# A screen of crystals that contain gallium for a chosen volume per atom

Among 9 crystals that contain gallium, we look for a volume per atom of 11.658 Å³ within 0.700 Å³. Candidates are run one after another with PBEsol in SIESTA.

Below, every candidate appears with its known mean atomic mass.

| candidate | structure | mean atomic mass (u) |
|---|---|---|
| GaInSb2 | R3m | 107.02 |
| Al2GaInO6 | R3 | 33.45 |
| AlGaIn3As2P3 | Cm | 68.39 |
| MnGa4 | Im-3m | 66.77 |
| AgGaS2 | I-42d | 60.43 |
| Al3Ga2Sb4As | Cm | 78.24 |
| LaGa2Pt3 | P6/mmm | 143.93 |
| GaCuO2 | Pna2_1 | 41.32 |
| BaGa3Sn2 | P-3m1 | 97.32 |

The choice is guided by earlier results for crystals that contain gallium: where the mean atomic mass is higher, the volume per atom is mostly larger as well.

For AlGaIn3As2P3, the first candidate, the result is 24.721 Å³. Above target, so we choose a lower mean atomic mass. Al2GaInO6 (33.45 u) gives 9.935 Å³. A linear estimate based on the last two results gives a mean atomic mass of about 37.52 u. Of the remaining crystals, GaCuO2 is closest at 41.32 u, and its result is 11.679 Å³. Here the search ends, since this is the crystal that was looked for.